# Pressure as a control on the lattice parameter a of MgO (rock salt)

The task: find the pressure at which MgO (rock salt) has a lattice parameter a of 4.16 Å, within 0.01 Å. We calculate with rigid-ion Morse in LAMMPS. We restrict the search to 0, 5, 10 and 20 GPa, since these are the only settings at which a run is possible.

The first run, at 0 GPa, gives 4.24 Å. The value so far is too high. Since pressure usually shortens the lattice parameters, we move to 10 GPa, which gives 4.17 Å. This is within the tolerance, so the search stops here.